# Matching a wanted mean nearest-neighbour distance among crystals that contain tin

Among 11 crystals that contain tin, one is sought whose mean nearest-neighbour distance is 3.15 Å, within 0.03 Å. Each candidate is calculated in turn, using optB88-vdW in CP2K. The following table gives the mean atomic mass of every candidate. This property is known in advance.

| candidate | structure | mean atomic mass (u) |
|---|---|---|
| SnO2 | rutile | 50.2 |
| SnSb2Te4 | R-3m | 124.7 |
| HfSn3S8 | Cm | 65.9 |
| CdSnAsP | Cc | 84.3 |
| MoSnS4 | Cm | 57.1 |
| Zr2WSnS8 | P3m1 | 61.8 |
| Zr4Ge3Sn | P3m1 | 87.7 |
| HfSnS4 | P2/m | 70.9 |
| Zn2Ru4GeSn | P4/mmm | 90.8 |
| Ba2SnO4 | I4/mmm | 65.3 |
| Si4Ge2SnC3 | Cm | 41.2 |

Earlier work on crystals that contain tin gives a rule. A higher mean atomic mass mostly means a larger mean nearest-neighbour distance. The search follows this rule. First, Zn2Ru4GeSn is calculated. The result is 2.66 Å. This lies below the target. A crystal with a higher mean atomic mass is tried next: SnSb2Te4, at 124.7 u. The result is 3.14 Å. With 3.14 Å, SnSb2Te4 meets the target of 3.15 Å. In total, two runs were needed.